Which of 16 crystals with the rock-salt structure has a bulk modulus of 36 GPa, within 9 GPa? The bulk modulus is calculated with PBEsol in VASP, one candidate at a time. Table: mean nearest-neighbour distance of each candidate, from earlier calculations.

| candidate | mean nearest-neighbour distance (Å) |
|---|---|
| GdP | 2.827 |
| BaTe | 3.484 |
| YSb | 3.060 |
| SrTe | 3.307 |
| ScC | 2.319 |
| KCl | 3.124 |
| SiSb | 2.795 |
| YTe | 3.041 |
| AgI | 2.992 |
| TiB | 2.245 |
| TiGe | 2.566 |
| YSe | 2.846 |
| VSe | 2.602 |
| VB | 2.124 |
| BeO | 1.811 |
| EuS | 2.857 |

Earlier results for crystals with the rock-salt structure show that those with a larger mean nearest-neighbour distance mostly have a lower bulk modulus. This guides the choice of candidates.

Starting with AgI, the bulk modulus comes out at 47 GPa. Above the target. Next is YSb, whose mean nearest-neighbour distance is larger at 3.060 Å, with a result of 65 GPa. YSb gives a result further from the target than its mean nearest-neighbour distance would suggest. The mean nearest-neighbour distance is not all that counts, and the search goes on. Since that is too high, SrTe, with a larger mean nearest-neighbour distance of 3.307 Å, is next. Result: 36 GPa. It meets the target 36 GPa, and the search ends with this crystal.